The question addressed here is which of 16 crystals of space group Cm has an effective hole mass of 0.35 mₑ, within 0.03 mₑ. The effective hole mass is calculated for one candidate at a time with PBE in VASP 6.6.1.

For each candidate the minimum direct gap is known from prior calculations, as set out below.

```
candidate    minimum direct gap (eV)
Zn5CdO6                        0.430
Zn2GaIn3O8                     0.799
CuAg2TeS3I                     0.735
ZrTiPb2O6                      2.847
RbLaZrHfO6                     3.539
ScAl3In4N8                     0.984
Al8GaInSb10                    0.740
Al2GaBP4                       0.797
MgZnCdO3                       0.784
Al3GaIn4N8                     0.712
Mg2Zn2TeSe3                    1.398
AlGa7As5P3                     0.743
ScAl4InN6                      2.824
GaInBP3                        0.309
Zn4TeSe3                       0.778
Y4S5O                          2.274
```

Prior results for crystals of space group Cm suggest that the effective hole mass is mostly larger where the minimum direct gap is larger, and the search makes use of this relation.

1. The first calculation concerns RbLaZrHfO6 and yields an effective hole mass of 1.41 mₑ.
2. Because this value is above the target, the next calculation concerns GaInBP3, whose minimum direct gap is smaller, at 0.309 eV. It returns 0.35 mₑ.

With this value the search is complete, as this crystal meets the requirement.